Using Quantum ESPRESSO 7.5 with PBE, we search for the strain along [111] under uniaxial stress at which GaP (zinc blende) has a transverse strain of -0.166 %, to within 0.030 %. Runs can be done at -2, -1, +1 and +2 %, but not at any setting in between or beyond.

A first calculation at +2 % yields -0.325 %. So far the value is too low. Since a crystal that is stretched in one direction usually shrinks across it, the next setting to try is -1 %, which gives 0.184 %. A straight line through the last two runs reaches the target at about +1.1 %. The nearest available setting is +1 %, which gives -0.166 %. This lies within the tolerance, and we stop here after three runs.